# How the volume per atom of MgCoO2 (Pmc2_1) responds to biaxial strain in the (001) plane

At which biaxial strain in the (001) plane does MgCoO2 (Pmc2_1) have a volume per atom of 11.98 Å³, to within 0.01 Å³? We address this with rigid-ion Morse calculations in LAMMPS 22 Jul 2025. Only the settings -2.25, -1.5, -0.75 and 0 % were available for the runs.

A first calculation at 0 % returns 12.02 Å³.

The result so far is too high. It is known that stretching a crystal usually gives it more volume. The next run therefore uses −1.5 %. It gives 11.91 Å³.

A straight line through the last two runs reaches the target at about −0.55 %. The nearest available setting is −0.75 %. It gives 11.98 Å³.

The result falls within the tolerance. In total, the search took three runs.